## A target maximum zone-centre vibration frequency for In2Au (antifluorite): search over the share of In replaced by Pd

The share of In replaced by Pd is sought at which the maximum zone-centre vibration frequency of In2Au (antifluorite) reaches 154.9 cm⁻¹, within 2.0 cm⁻¹. This is answered by calculations with HSE06 in the unnamed code. No settings other than 0, 12.5, 50, 87.5 and 100 % can be used for the runs.

The starting point is 87.5 %. There, 185.7 cm⁻¹ is found. Too high a value is obtained. One run does not show the direction. A second run is therefore made at 12.5 %, with 155.6 cm⁻¹. With this, the tolerance is met after two runs. No further runs are made.